The task is to set the biaxial strain in the (010) plane so that the maximum zone-centre phonon frequency without LO shift of InS (C2/m) is 281 cm⁻¹, give or take 1 cm⁻¹. We use LDA calculations in CP2K 2026.2. Only the following settings are possible for the runs: 0, +1, +2 and +3 %.

We start at 0 %. The result is 299 cm⁻¹.

The search started at one end of the range, and the result was too high. That leaves only the settings on one side. I chose +2 % for the next run. The result was 286 cm⁻¹.

A linear estimate from the last two runs gives about +2.8 %. The closest setting we have is +3 %. The run there gives 281 cm⁻¹.

This is within the tolerance of the target, so the search ends.